# Screening crystals of space group Fm-3m for a target formation energy

We look among 15 crystals of space group Fm-3m for one with a formation energy of -1.54 eV/atom, within 0.09 eV/atom. The candidates are calculated one after the other with SCAN, using VASP 6.6.1.

Previous calculations provide the volume per atom of each candidate, and the table below gathers them together.

```
candidate  volume per atom (Å³)
Ca6AuSiN2                22.003
LaCl3                    22.371
Sr2TiSnO6                12.670
Ca6SiGeN2                21.948
Sr2ZrPbO6                14.722
Sr6BiSbN2                28.218
Rb2PbCl6                 29.514
Rb3Bi                    45.142
Sr2NiWO6                 12.198
Rb2ZrCl6                 29.009
Ca6SiSnN2                22.571
Ba2TiSnO6                13.394
KYSn2O6                  12.998
SrEuTi2O6                11.904
HfTiPb2O6                12.884
```

Among crystals of space group Fm-3m, a larger volume per atom has mostly gone together with a higher formation energy in earlier results, and this is used to choose among the candidates.

The search begins with LaCl3, for which the calculation gives -2.46 eV/atom.

The result is below the target. We therefore move to a larger volume per atom and take Rb2PbCl6 (29.514 Å³), which gives -1.54 eV/atom.

This is the crystal that was sought, so the search stops after two runs.